**Finding the biaxial strain in the (111) plane that gives AlAs (zinc blende) a set strain normal to the plane**

At which biaxial strain in the (111) plane does the strain normal to the plane of AlAs (zinc blende) come to 1.128 %, within 0.100 %? We find out with PBEsol+D4 in the unnamed plane-wave code. The runs exist for -2, -1, +1 and +2 %, and for no other settings.

The first run, at +1 %, gives -0.551 %. Here a crystal that is stretched in a plane usually gets thinner across it. Our result is too low, so -2 % is the sensible next step. It yields 1.153 %. This lies within the tolerance of the target, so the search ends.